Question: at which biaxial strain in the (0001) plane does the volume per atom of Al2PN (P3m1) reach 14.801 Å³, within 0.020 Å³? Calculations with LDA in CP2K 2026.2 are used to answer it. Only the following settings can be checked: -1, -0.5, 0, +0.5 and +1 %.

Starting at 0 % yields 14.583 Å³.

So far the value is too low, and stretching a crystal usually gives it more volume. On that basis +0.5 % is next. Outcome: 14.685 Å³.

A straight line through the last two runs reaches the target at about +1.07 %. The nearest available setting is +1 %, which gives 14.792 Å³.

Since this is within tolerance, the search ends after three runs.